## The effective electron mass of crystals that contain zinc and the choice of a candidate

Calculations with AM05 in SIESTA are made for one candidate after another, to find which of 11 crystals that contain zinc has an effective electron mass of 0.253 mₑ within 0.008 mₑ. Structural relaxation had been carried out earlier with PBE, not with the method of these calculations.

Values of minimum direct gap from prior calculations are available for all candidates:

```
candidate,minimum direct gap (eV)
ZnCdSn2O6 (R3),1.105
Zn3GeO4 (P3m1),1.079
Mg2ZnCdO4 (P4mm),1.688
Mg2ZnGeO4 (P4mm),1.733
MgZnCd2O4 (P3m1),0.399
Mg4Zn3O7 (Imm2),2.295
ZnSiO3 (C2/m),2.708
Zn4HgTeSe4 (Imm2),0.503
HfZn2SnO6 (R3),2.518
MgZn4O5 (Cm),1.216
Mg5ZnO6 (C2/m),3.716
```

The choice is guided by earlier results for crystals that contain zinc: in these, a larger minimum direct gap mostly accompanies a larger effective electron mass.

For the first candidate, Mg4Zn3O7, the effective electron mass is found to be 0.264 mₑ.

As the value is above the target, Mg2ZnGeO4 is tried next, having a smaller minimum direct gap (1.733 eV). It yields 0.422 mₑ.

With Mg2ZnGeO4, the value moved the wrong way, despite the guide. The minimum direct gap does not account for everything, and further candidates are calculated. Since the result is too high, MgZnCd2O4 is chosen next for its smaller minimum direct gap of 0.399 eV. The result is 0.112 mₑ.

By a linear estimate from the last two results, the target corresponds to a minimum direct gap of about 1.006 eV. The nearest remaining candidate is Zn3GeO4, at 1.079 eV. It gives 0.251 mₑ.

This lies within the tolerance of the target, and the crystal is the one looked for. The search ends after four runs.